The following question is considered: at which biaxial strain in its plane is a minimum direct gap of 1.68 eV obtained for Pt3SeS5 (single layer), within 0.02 eV? It is answered by calculations with PBEsol in GPAW. The settings open to calculation are restricted to 0, +0.75, +1.5 and +2.25 %.

A value of 1.73 eV results from the first run, at +1.5 %.

Because the value is too high and the direction of the required change is not yet known, a second calculation is performed at +2.25 %. The result is 1.65 eV. Between +1.5 % and +2.25 %, which are adjacent among the available settings, the result passes through the target of 1.68 eV. Neither setting, however, gives a value within the tolerance. The nearest value, 1.65 eV, is found at +2.25 %, and a straight line between the two results meets the target at about +1.97 %.